We ask at which pressure the longitudinal speed of sound of LiCoO2 (R-3m) reaches 7.40 km/s, within 0.04 km/s, and answer with PBEsol calculations in Quantum ESPRESSO. We restrict the search to 0, 5, 10 and 15 GPa, since these are the only settings at which a run is possible.

At 5 GPa, our first run yields 7.71 km/s. The value lies above the target. A single run gives no direction, so we add a second run at 15 GPa, which gives 8.26 km/s.

The last two runs, joined by a straight line, put the target at about -0.6 GPa. We take 0 GPa as the nearest setting and find 7.38 km/s. This result meets the target within the tolerance, and the search ends.